## Tuning the Young's modulus of ZrInCu2 (Heusler) by pressure

We want the pressure at which ZrInCu2 (Heusler) has a Young's modulus of 171 GPa, to within 2 GPa. The runs below use PBEsol in VASP. Only the settings 0, 2, 4, 6 and 8 GPa can be used here, so any value in between has to be judged from these runs.

Starting at 0 GPa, we obtain 147 GPa. Starting from an extreme setting, the first result was too low. Settings on that side are exhausted by definition, so we move inward to 4 GPa. The result there is 163 GPa. From a linear estimate through the last two points, the target should be reached at roughly 6.0 GPa. Running at the nearest setting, 6 GPa, gives 170 GPa. That meets the target within the tolerance, which ends the search after three runs.

For reference, every run is collected in the following table in the order it was carried out.

| pressure (GPa) | Young's modulus (GPa) |
|---|---|
| 0 | 147 |
| 4 | 163 |
| 6 | 170 |